I looked for a crystal among 10 crystals of space group I4/mmm that contain tin with a maximum zone-centre phonon frequency without LO shift of 262.31 cm⁻¹ within 6.00 cm⁻¹, calculating one candidate at a time with PET-OMAD-S in UPET. Each candidate's mean atomic mass is known beforehand and listed here.

```
candidate  mean atomic mass (u)
SnPb4Se5                    134
Ba2SnO4                      65
V2Sn                         74
In2AuSn2                    133
In2CuSn2                    106
NiCuSn                       80
Cd2SnSe3                     97
Sn5Te4Se                    118
SnPb4Te5                    159
In2AgSn2                    115
```

For crystals of space group I4/mmm that contain tin, earlier results show a lower maximum zone-centre phonon frequency without LO shift mostly in those with a higher mean atomic mass. The search follows this. Cd2SnSe3 comes first. The calculation gives 157.49 cm⁻¹. That is too low, so the next candidate has a lower mean atomic mass: V2Sn, at 74 u. It gives 273.27 cm⁻¹. The linear estimate from the last two results is a mean atomic mass of about 76 u. The closest remaining candidate is NiCuSn, at 80 u, giving 235.23 cm⁻¹. The search is done and did not find the crystal. Judging from the rule and the three runs made, it should have a mean atomic mass between 74 u and 80 u, and none of the candidates not yet tried lies between those values. Of what was computed, V2Sn came closest at 273.27 cm⁻¹.